We have 10 crystals of space group P-43m and want one whose maximum zone-centre phonon frequency without LO shift is 515.39 cm⁻¹, plus or minus 20.00 cm⁻¹. One candidate at a time, we calculate it with PBEsol in Quantum ESPRESSO 7.5.

We can start from what earlier calculations tell us, namely the bulk modulus of each candidate:

| candidate | bulk modulus (GPa) |
|---|---|
| Na3LiCl4 | 19 |
| Mg3HgSe4 | 48 |
| Na3CaYSe4 | 36 |
| Zn4TeSe3 | 61 |
| Si3P4 | 74 |
| CaZn3O4 | 126 |
| Au4BrN | 78 |
| Al3InAs4 | 68 |
| B4AsN3 | 269 |
| Ga3AlN4 | 191 |

We can lean on what is known for crystals of space group P-43m. There, those with a higher bulk modulus have mostly shown a higher maximum zone-centre phonon frequency without LO shift, and this guides the choice.

So we try Mg3HgSe4 first, and the maximum zone-centre phonon frequency without LO shift is 293.45 cm⁻¹.

The result is below the target, so we pick a crystal with a higher bulk modulus, namely CaZn3O4 at 126 GPa, and get 512.28 cm⁻¹.

That meets the target of 515.39 cm⁻¹ within the tolerance, so this crystal is the answer. The search took two runs.